Among 14 crystals that contain zirconium, one is sought whose bulk modulus equals 184.5 GPa to within 6.0 GPa. Candidates are calculated in turn with PET-OMat-S, using UPET. Listed below is the formation energy of each candidate, as found in earlier calculations.

| candidate | structure | formation energy (eV/atom) |
|---|---|---|
| ZrMnCrOs | I-4m2 | 0.0055 |
| ZrMoSi3Ge | Amm2 | −0.3086 |
| ZrCo6Si4Ge2 | P3m1 | −0.5170 |
| Zr2NbRu3Si3 | Amm2 | −0.8359 |
| ZrTa2Nb2N5 | R3m | −1.0961 |
| ZrIrMo2Si4 | Pm | −0.4055 |
| Sr3Zr3Co2Ni2 | Cm | 0.0921 |
| Zr3Ti3SiGe2 | P-62m | −0.7727 |
| Zr3Hf2C5 | R-3m | −0.9503 |
| ZrVN2 | Pmmn | −1.3511 |
| ZrVN2 | Pmm2 | −1.1738 |
| Zr3Hf2TiC2N4 | Amm2 | −1.5203 |
| Zr2Hf2NbN5 | I4/mmm | −1.6470 |
| Zr6GaTe2 | P-62m | −0.6047 |

The selection is guided by a trend found earlier for crystals that contain zirconium: those with a higher formation energy tend to have a lower bulk modulus. ZrMnCrOs is calculated first and gives 173.5 GPa. As the result falls short of the target, the next candidate should have a lower formation energy. ZrIrMo2Si4, with −0.4055 eV/atom, gives 183.6 GPa. This crystal therefore meets the requirement, and the search ends.